### Finding the biaxial strain in the (001) plane that gives Si2GeO6 (C2) a target volume per atom

Target: a volume per atom of 14.190 Å³ ± 0.020 Å³ for Si2GeO6 (C2). The setting varied is biaxial strain in the (001) plane, and each run is a SevenNet-0 calculation in SevenNet. The available settings are limited to 0, +0.75, +1.5 and +2.25 %.

Starting at 0 %, the value obtained is 13.701 Å³. The current value is too low, and stretching a crystal usually gives it more volume. The search therefore continued with +1.5 %, which produced 14.030 Å³.

From a linear estimate the target should lie at roughly +2.23 %. The run is made at +2.25 %, the closest available setting, and returns 14.196 Å³. This is within the tolerance of the target, so the search ends here.